## Searching over the share of N replaced by C for a wanted density of TaMoN2 (Pmm2)

The density of TaMoN2 (Pmm2) depends on the share of N replaced by C. We look for the share of N replaced by C that gives 11.667 g/cm³, within 0.030 g/cm³. For this we run PET-OMAD-S calculations in UPET 0.3.1. The runs are limited to 0, 16.7, 66.7, 83.3 and 100 %.

At 83.3 %, the first run gives 11.792 g/cm³. This value is too high. One run does not show which way to go. So we make a second run at 16.7 %. It gives 12.241 g/cm³. The result drifted from the target. So we turn around and run at 100 %. It gives 11.661 g/cm³. This value is close enough to the target. No further runs are needed. By interpolation between the runs, the value 11.667 g/cm³ lies at about 99.2 %.